**Searching crystals with the Heusler structure that contain silver for a target bulk modulus**

Here the task is to find, among 11 crystals with the Heusler structure that contain silver, a crystal with a bulk modulus of 76.39 GPa, within 4.00 GPa. The bulk modulus is calculated in the unnamed plane-wave code with PBEsol, candidate by candidate.

Earlier calculations give the formation energy of each candidate, as listed below.

```
candidate  formation energy (eV/atom)
AlCu2Ag                       -0.0890
Cu2AgRh                        0.1389
TmInAg2                       -0.3398
Al2NiAg                       -0.2944
Al2CoAg                       -0.2076
AgRu2W                         0.3606
Ni2AgSn                       -0.0860
In2NiAg                        0.0144
LiAg2Sn                       -0.2541
AgPd2Sn                       -0.4135
Ni2AgGe                       -0.0429
```

Previous results for crystals with the Heusler structure that contain silver show formation energy and bulk modulus rising mostly together, those with a higher formation energy having a higher bulk modulus. This guides the selection.

The first candidate is AlCu2Ag, whose bulk modulus comes out as 138.86 GPa. The result is too high. The next candidate therefore has a lower formation energy: TmInAg2, at -0.3398 eV/atom, which gives 76.46 GPa. With this result the search is complete after two runs, and this crystal is the one sought.